Our goal is a crystal with a mean nearest-neighbour distance of 2.69 Å, within 0.03 Å, chosen from 15 crystals that contain tungsten. The calculations use r2SCAN in GPAW 26.7.0, and we run them for one candidate at a time. We already know the mean atomic mass of every candidate. It is shown in the table below.

<table>
<tr><th>candidate</th><th>structure</th><th>mean atomic mass (u)</th></tr>
<tr><td>WSiGe2</td><td>P-4m2</td><td>89</td></tr>
<tr><td>NbW</td><td>Cmmm</td><td>138</td></tr>
<tr><td>In3WMo2O12</td><td>C2/m</td><td>51</td></tr>
<tr><td>WMo</td><td>R-3m</td><td>140</td></tr>
<tr><td>ReW</td><td>Cmmm</td><td>185</td></tr>
<tr><td>Ti2VWSi8</td><td>C222</td><td>46</td></tr>
<tr><td>PtW2Si3</td><td>Cm</td><td>108</td></tr>
<tr><td>Nb2WMo2</td><td>R-3m</td><td>112</td></tr>
<tr><td>W2Mo</td><td>I4/mmm</td><td>155</td></tr>
<tr><td>Nb3Al2W3</td><td>Pmm2</td><td>111</td></tr>
<tr><td>TiWCN</td><td>P2/m</td><td>64</td></tr>
<tr><td>TaWO4</td><td>Cmmm</td><td>71</td></tr>
<tr><td>BaWMoPbO8</td><td>I-4</td><td>63</td></tr>
<tr><td>Al2W</td><td>Cmmm</td><td>79</td></tr>
<tr><td>Ti2WMoSi4</td><td>Pmm2</td><td>61</td></tr>
</table>

Earlier results for crystals that contain tungsten show that those with a higher mean atomic mass mostly have a larger mean nearest-neighbour distance as well. We can use this to guide our choice among the candidates.

First we take PtW2Si3, for which the mean nearest-neighbour distance is 2.54 Å. Since the value is too low, a crystal with a higher mean atomic mass is chosen next. This is WMo, with 140 u, and it gives 2.72 Å. We can stop here: this crystal meets the target of 2.69 Å.